Which biaxial strain in the (001) plane gives PdSi (Pnma) the wanted volume per atom

The task is to find the biaxial strain in the (001) plane that gives PdSi (Pnma) a volume per atom of 15.247 Å³ within 0.020 Å³. Each run is a PBE calculation in VASP. Calculations can only be done at -0.75, 0, +0.75 and +1.5 %.

The first run, at 0 %, gives 15.047 Å³. So far the value is too low. The next setting follows from the fact that stretching a crystal usually gives it more volume, which points to +0.75 %. Its result is 15.153 Å³. From the last two runs, a linear estimate lands at about +1.42 %. At +1.5 %, the closest setting available, the result is 15.254 Å³. That is within the tolerance, so the search stops here.